The question is at which biaxial strain in the (001) plane the density of AlGa2As3 (Imm2) reaches 4.63 g/cm³, within 0.01 g/cm³. This can be answered with calculations using PBEsol in GPAW 26.7.0. Runs can be set up at 0, +1.5, +3 and +4.5 %, but not at any setting other than these.

I started at 0 %, which gives 4.71 g/cm³. Here it helps to recall that stretching a crystal usually lowers its density. The value is currently too high, so the next run uses +3 % and gives 4.57 g/cm³. The linear estimate from the last two runs is about +1.7 %. The nearest setting I can use is +1.5 %, and it gives 4.64 g/cm³. That is within tolerance of the target, so the search stops here.

Below is a summary of the runs discussed so far, listed in the order they were done.

```
strain (%)  density (g/cm³)
0                      4.71
3                      4.57
1.5                    4.64
```